## Search over biaxial strain in the (110) plane for a target volume per atom in Ga5Sb4As (I-4m2)

At which biaxial strain in the (110) plane does the volume per atom of Ga5Sb4As (I-4m2) come to 29.1 Å³, within 0.1 Å³? Calculations with MACE-MPA-0 in MACE are used to answer this. The available settings were limited to -1, 0, +1 and +2 %.

Starting at -1 %, the calculation gives 28.3 Å³. The value so far is too low. Since stretching a crystal usually gives it more volume, the next setting is +1 %, which gives 28.8 Å³. Linear estimation from the last two runs gives about +2.2 %. At +2 %, the closest setting available, the result is 29.1 Å³. With this value inside the tolerance, the search stops after three runs.